Among 12 crystals that contain germanium, one with a minimum direct gap of 1.439 eV, within 0.200 eV, was to be found. Candidates were calculated one at a time with SCAN in VASP 6.6.1. The calculations were done on structures that had previously been relaxed with PBEsol. The candidates are listed below together with their mean atomic mass, known from before.

```json
[
  {"candidate": "Si2Ge3SnN8", "structure": "Pm", "mean atomic mass (u)": 36.1},
  {"candidate": "Si2GeSnO8", "structure": "Pmmm", "mean atomic mass (u)": 31.3},
  {"candidate": "SiGe4", "structure": "Imma", "mean atomic mass (u)": 63.7},
  {"candidate": "Mg2SiGeO6", "structure": "R3", "mean atomic mass (u)": 24.5},
  {"candidate": "ZrGeO4", "structure": "P4/nbm", "mean atomic mass (u)": 38.0},
  {"candidate": "Y2Ge2Te5", "structure": "P-3m1", "mean atomic mass (u)": 106.8},
  {"candidate": "Si3Ge3SnC", "structure": "Cm", "mean atomic mass (u)": 54.1},
  {"candidate": "SiGeO4", "structure": "F-43m", "mean atomic mass (u)": 27.5},
  {"candidate": "ZrGeO4", "structure": "P-4m2", "mean atomic mass (u)": 38.0},
  {"candidate": "Si5GeSn2", "structure": "Cmm2", "mean atomic mass (u)": 56.3},
  {"candidate": "Ge3N2O3", "structure": "Cmc2_1", "mean atomic mass (u)": 36.7},
  {"candidate": "Si3Ge", "structure": "R3", "mean atomic mass (u)": 39.2}
]
```

Earlier results for crystals that contain germanium show that those with a higher mean atomic mass mostly have a smaller minimum direct gap, and this was used to guide the choice of candidates.

First, Si3Ge was calculated, with a result of 1.098 eV.

Too low, so the search moved to a lower mean atomic mass, choosing Si2Ge3SnN8 at 36.1 u. It gave 2.611 eV.

The result exceeded the target, and ZrGeO4 (P-4m2), whose mean atomic mass was 38.0 u, was chosen for its higher mean atomic mass. It gave 1.531 eV.

The target is met by ZrGeO4 (P-4m2), which gave 1.531 eV. The search took three runs.